**Ca3AsPO8 (R3m): setting the band gap by means of strain along [11-20] under uniaxial stress**

At which strain along [11-20] under uniaxial stress does Ca3AsPO8 (R3m) attain a band gap of 4.265 eV, within a tolerance of 0.006 eV? Calculations with PBE in SIESTA 5.4.2 are used to answer this. Prior to these calculations, all structures were relaxed with PBEsol. The set of admissible settings is restricted to 0, +1, +2 and +3 %.

An initial calculation at 0 % yields 4.345 eV.

With the first run placed at the limit of the range and its value above the target, the choice of direction is fixed. The workflow proceeds to +1 %, for which the result is 4.301 eV.

Fitting a straight line to the two most recent runs gives an estimate of about +1.8 %. The nearest setting that can be used is +2 %, where the result is 4.265 eV.

The deviation from 4.265 eV is within the tolerance. The search is therefore complete after three runs.